Calculations with PET-MAD-S 1.6+D3(BJ), performed in UPET, are used to locate the biaxial strain in the (001) plane at which GeSn3Se3S5 (Pm) has a volume per atom of 23.6 Å³, within 0.1 Å³. Calculations are available only at the following settings: -0.8, 0, +0.8 and +1.6 %.

Starting at 0 % gives a value of 23.2 Å³.

It is well established that stretching a crystal usually gives it more volume. As the current result was too low, the setting +1.6 % was the sensible next choice, and it returned 23.6 Å³.

The result falls within the tolerance, which concludes the search.